We want a mean nearest-neighbour distance of 2.039 Å for Nb2Cr2CN (P4mm), within 0.001 Å. The setting to change is the biaxial strain in the (001) plane. All runs are LDA calculations in SIESTA. The available settings are -2.25, -1.5, -0.75 and 0 %. Runs at any other setting are not possible.

The first setting is 0 %. It gives 2.031 Å. The first run used the setting at one end of the range, and its result was too low. Only settings on one side remain. The next run uses −1.5 % and gives 2.036 Å. We draw a straight line through the last two results. It meets the target near −2.40 %. We run at −2.25 %, the closest setting, and get 2.039 Å. The value matches 2.039 Å within the tolerance, and no further run is needed.

The table below lists all runs in the order they were made.

```
strain (%)  mean nearest-neighbour distance (Å)
0                                         2.031
−1.5                                      2.036
−2.25                                     2.039
```